The maximum zone-centre phonon frequency without LO shift of La4TeSO4 (Cmmm) as a function of biaxial strain in the (100) plane

Calculations with r2SCAN, done in the unnamed plane-wave code, are used to find the biaxial strain in the (100) plane at which the maximum zone-centre phonon frequency without LO shift of La4TeSO4 (Cmmm) comes to 544 cm⁻¹, within a tolerance of 1 cm⁻¹. For reference, the available settings are -0.8, 0, +0.8 and +1.6 %, and no others.

We begin at 0 %, which gives 537 cm⁻¹.

Since the result is too low and the direction is not yet known, the next run is at -0.8 %. It yields 544 cm⁻¹.

This falls within the tolerance, so the search is complete.